For InAlSb2 (R3m), find the biaxial strain in the (0001) plane that gives a strain normal to the plane of -1.052 %, within 0.100 %. Method r2SCAN, program VASP. Runs are possible only at -2, -1, +1 and +2 %.

Run 1, at -1 %, gives 0.546 %. The value is too high. Since a crystal that is stretched in a plane usually gets thinner across it, the next setting is +1 %, which gives -0.532 %. A straight line through the last two results points to about +2.0 %. +2 % is the nearest setting and gives -1.049 %. This is within tolerance, and the search ends after three runs.